This entry searches 12 crystals of space group P-3m1 that contain oxygen for a density of 8.0 g/cm³ within 0.2 g/cm³, calculating one candidate at a time by PBE in VASP. The table below gives the known mean atomic mass of all candidates.

```
candidate  mean atomic mass (u)
Ge2Sb2O                   80.96
Ga2SnO3                   51.03
In2GeO                    79.57
Zr2PbO                   101.41
Mg2Zn3O                   43.46
PbO                      111.60
Ta2SiO2                   84.40
MgCd2O3                   49.52
GaO5                      24.95
SnBi5O2                  149.45
Nb2SiO                    57.47
SnBiO2                    89.92
```

Earlier results for crystals of space group P-3m1 that contain oxygen show that those with a higher mean atomic mass mostly have a higher density, and I use this to guide the choice.

Nb2SiO comes first and gives 6.5 g/cm³.

Too low. I therefore pick Ge2Sb2O, whose mean atomic mass is higher at 80.96 u, and obtain 6.6 g/cm³.

The value falls short of the target. Next comes PbO, with a higher mean atomic mass of 111.60 u, and it gives 10.3 g/cm³.

The linear estimate through the last two points is a mean atomic mass of 92.55 u. The nearest candidate still open is SnBiO2, with 89.92 u. The result is 8.1 g/cm³.

With this result the crystal matches the target, and I stop.